**Which strain along [001] under uniaxial stress brings HfO2 (P4_2/nmc) to the desired density**

Using PET-OMAD-S in UPET 0.3.1, I searched for the strain along [001] under uniaxial stress at which the density of HfO2 (P4_2/nmc) equals 10.588 g/cm³, within a tolerance of 0.020 g/cm³. Runs are possible only at the following settings: -1.5, 0, +1.5 and +3 %.

The calculation at +3 %, the first of the series, gave 10.472 g/cm³.

With the result too low, I relied on the fact that stretching a crystal usually lowers its density. That points towards +1.5 %, which gave 10.594 g/cm³.

With this result the target is met within the tolerance, after two runs.

If one interpolates between the runs, a value of exactly 10.588 g/cm³ corresponds to about +1.57 %.